## Matching the in-plane stress of GaInAsP (P3m1) to a goal through the biaxial strain in the (0001) plane

The question here is at which biaxial strain in the (0001) plane the in-plane stress of GaInAsP (P3m1) reaches 3.11 GPa, within 0.40 GPa. We answer it with LDA calculations in GPAW 26.7.0. The available settings are limited to -2.4, -1.2, +1.2 and +2.4 %.

At -1.2 %, the first calculation yields -1.88 GPa. Our current value is too low, and more stretching needs more tensile stress. The search therefore moves to +1.2 %, which gives 1.74 GPa.

The last two runs, joined by a straight line, put the target at roughly +2.1 %. At +2.4 %, the closest setting to that, the result is 3.32 GPa. This lies within the tolerance around the target of 3.11 GPa, and the search stops after three runs.

To close this part, the table below shows each of the runs in turn, in the order they were made.

\begin{tabular}{lr}
\hline
strain (\%) & in-plane stress (GPa) \\
\hline
-1.2 & -1.88 \\
1.2 & 1.74 \\
2.4 & 3.32 \\
\hline
\end{tabular}